Volume per atom of Mo4Te5S3 (Pm) as a function of biaxial strain in the (001) plane

The search determines the biaxial strain in the (001) plane at which the volume per atom of Mo4Te5S3 (Pm) reaches 22.8 Å³ to within 0.1 Å³, using PBE+D3(BJ) calculations in GPAW 26.7.0. The computed data cover only the settings -1.5, 0, +1.5 and +3 %.

The search starts at -1.5 %, with 21.3 Å³.
With the current value too low, the search moves to +1.5 %, because stretching a crystal usually gives it more volume. This setting gives 22.3 Å³.
A linear estimate places the target at about +3.0 %. The run at the nearest setting, +3 %, yields 22.8 Å³.
This meets the target within the tolerance and concludes the search.